This section describes a search among 15 crystals of three elements for a band gap of 1.40 eV (tolerance 0.10 eV). Candidates were calculated sequentially with revPBE in FLEUR. The atomic positions and cell parameters used were those obtained from a previous PBE relaxation.

The candidates and their known mean atomic mass are as follows.

\begin{tabular}{lr}
\hline
candidate & mean atomic mass (u) \\
\hline
Li8Se3O (Pm-3m) & 25.7 \\
NaNbO2 (P6\_3/mmc) & 37.0 \\
TiPtSi (half-Heusler) & 90.3 \\
Al2CoNi2 (I4/mmm) & 46.1 \\
TaNbSb2 (Imm2) & 129.3 \\
MgZnSe2 (P6\_3mc) & 61.9 \\
Hg2SeS (P-4m2) & 128.1 \\
YTlGe (Cmcm) & 122.0 \\
Zr2NbO6 (P-3m1) & 41.3 \\
HfTiO4 (P-4m2) & 48.4 \\
CaZrO3 (cubic perovskite) & 35.9 \\
ZnCd2S3 (I-4m2) & 64.4 \\
CaZnO2 (P-6m2) & 34.4 \\
Zr3W3Bi2 (R32) & 155.4 \\
Cs2SnI6 (Fm-3m) & 127.3 \\
\hline
\end{tabular}

Among crystals of three elements, a higher mean atomic mass has in earlier results mostly gone with a smaller band gap. The selection of candidates was guided accordingly.

Starting with HfTiO4, the calculated band gap is 2.42 eV. Being above the target, this result points to a higher mean atomic mass. TiPtSi, with 90.3 u, was therefore calculated next and gives 0.89 eV. Joining the last two points by a straight line suggests a mean atomic mass of roughly 76.3 u. We therefore calculated ZnCd2S3 (64.4 u), the closest of those left, obtaining 1.38 eV. Its value matches the target of 1.40 eV within the tolerance, so this is the crystal being looked for.